## Dependence of the density of TaN (WC type) on the strain along [0001] under uniaxial stress

For TaN (WC type), the strain along [0001] under uniaxial stress is varied until the calculated density equals 14.719 g/cm³ within 0.030 g/cm³. All runs use PET-MAD-S 1.6 in UPET 0.3.1. Calculations are available only at the settings 0, +1.5, +3 and +4.5 %.

The first run, at 0 %, gives 15.082 g/cm³. The value so far is too high. Since stretching a crystal usually lowers its density, the next run used +1.5 %, which gave 14.899 g/cm³. A linear estimate from the last two results places the target near +3.0 %. The closest setting that can be used is +3 %, and it yields 14.724 g/cm³. That result is within the tolerance, and the search is complete after three runs.